### Which strain along the line at right angles to a shortest lattice vector under uniaxial stress brings the minimum direct gap of ZrHfO4 (single layer) to its target value

At what strain along the line at right angles to a shortest lattice vector under uniaxial stress does the minimum direct gap of ZrHfO4 (single layer) come to 7.877 eV, within 0.006 eV? To answer this, we ran calculations with GLLB-SC in GPAW 26.7.0 at a sequence of settings. We took the crystal structures as relaxed earlier with PBEsol. Our runs are restricted to -1, 0, +1 and +2 %, which means any answer must come from among these points.

At 0 %, the first calculation returned 7.845 eV. The result lay too low. To learn which way to move, we ran a second calculation at +2 %, giving 7.758 eV. From a linear estimate based on the last two runs we expected the target at about -0.7 %, so we ran at -1 %, the closest setting available, and obtained 7.879 eV. The target of 7.877 eV is therefore met at -1 %, where the value is 7.879 eV, and three runs were needed to get there.